We search for the biaxial strain in the (100) plane that brings the mean nearest-neighbour distance of Zr5HfN6 (C2/m) to 2.2413 Å within 0.0010 Å, using PBEsol in the unnamed code. Runs are available at -1, 0, +1 and +2 % and at no other setting.

The search begins at 0 %, which gives 2.2598 Å. The value so far is too high. Since stretching a crystal usually moves its atoms apart, the search moves to -1 %, which gives 2.2416 Å. The value is close enough to the target, so the search concludes after two runs.